WMoSe2S2 (P3m1): finding the pressure that gives the wanted volume per atom

The task: find the pressure at which WMoSe2S2 (P3m1) has a volume per atom of 18.42 Å³, within 0.04 Å³. We use PET-MAD-S 1.6+D3(BJ) in UPET for each run. Keep the available settings in mind. They are 0, 0.5, 1, 1.5 and 2 GPa, and nothing in between.

The first run, at 0 GPa, gives 19.20 Å³. With the value too high, we look to what we know: pressure lowers the volume per atom. This points to 1 GPa, which gives 18.80 Å³. Draw a straight line through the last two results. It hits the target near 1.95 GPa. We run at 2 GPa, the closest setting we have, and get 18.43 Å³. The search ends here, after three runs, since this result meets the target within the tolerance.